Among 9 crystals of four elements, one with a minimum direct gap of 2.54 eV, within 0.20 eV, was sought. Candidates were calculated one after another with G0W0@PBE, using VASP. The crystal structures had been relaxed with r2SCAN before these calculations. For all candidates, the mean atomic mass was known beforehand:

```
candidate  structure  mean atomic mass (u)
La2ZrPbO6        R32                  67.2
ScAlGa2N4         Pm                  33.4
SnPbB2O6         R-3                  44.4
ZrTiPb2O6     P4/mmm                  64.9
SnPbSeS          R3m                 109.2
BaHf2PbO6       Pmm2                  79.8
BaCaTi2O6       Pmm2                  36.9
Li5PS4Cl2       Amm2                  22.1
AlInSbAs        Pmm2                  84.6
```

Earlier results for crystals of four elements showed that those with a higher mean atomic mass mostly had a smaller minimum direct gap, and this guided the choice of candidates.

1. The first candidate was BaCaTi2O6, whose minimum direct gap came out as 3.89 eV.
2. Since the value exceeded the target, the next candidate was ZrTiPb2O6, with a higher mean atomic mass of 64.9 u. Its result was 2.59 eV.

This was the crystal sought, and the search ended after two runs.